Among 10 crystals of space group R3m, the search looks for one with an effective hole mass of 0.233 mₑ (within 0.030 mₑ). Each candidate is calculated separately with PBE in VASP. The table below lists the minimum direct gap of each candidate, taken from earlier calculations.

| candidate | minimum direct gap (eV) |
|---|---|
| Sc3GaInN5 | 1.75 |
| Ca2Zn5O7 | 1.07 |
| LiBS2 | 1.15 |
| Al5SbAs3P | 0.60 |
| Al3InAs3P | 0.90 |
| Sc2Al2BN5 | 2.16 |
| Mg6HgTe7 | 0.81 |
| MgZn2Cd2O5 | 0.30 |
| Ga7AsP6 | 1.15 |
| Sc2AlInN4 | 1.60 |

Within crystals of space group R3m, previous results show a link between the two properties: a larger minimum direct gap mostly means a larger effective hole mass. The next candidate is chosen with this in mind.

The search begins with Sc2AlInN4, which gives 0.613 mₑ. Too high, so the next choice is LiBS2, whose minimum direct gap is smaller (1.15 eV). The result is 0.793 mₑ. With LiBS2, the result went the wrong way. This shows that the minimum direct gap is not the only factor, and the search continues from here. To bring the result down, the search picks a crystal with a smaller minimum direct gap: Al3InAs3P (0.90 eV). It gives 0.268 mₑ. By a linear estimate from the last two results, the target corresponds to a minimum direct gap near 0.88 eV. The closest remaining candidate is Mg6HgTe7 (0.81 eV), which yields 0.253 mₑ. At 0.253 mₑ, the value for Mg6HgTe7 is close enough to 0.233 mₑ, and the search stops after four runs.